At which biaxial strain in the (001) plane does the volume per atom of WMoSe2S2 (Pm) come to 19.11 Å³, within 0.08 Å³? We determine this with r2SCAN+D3(BJ) in VASP. Only the settings -3, -1.5, 0, +1.5 and +3 % are open to calculation.

The search begins at +1.5 %, where the result is 19.57 Å³. The value so far is too high. Since stretching a crystal usually gives it more volume, the next run moves to −1.5 %, which gives 18.74 Å³. From a linear estimate through the last two runs, the target lies at about −0.2 %. The closest setting we can use is 0 %, which gives 19.15 Å³. This is close enough to the target of 19.11 Å³, which ends the search after three runs.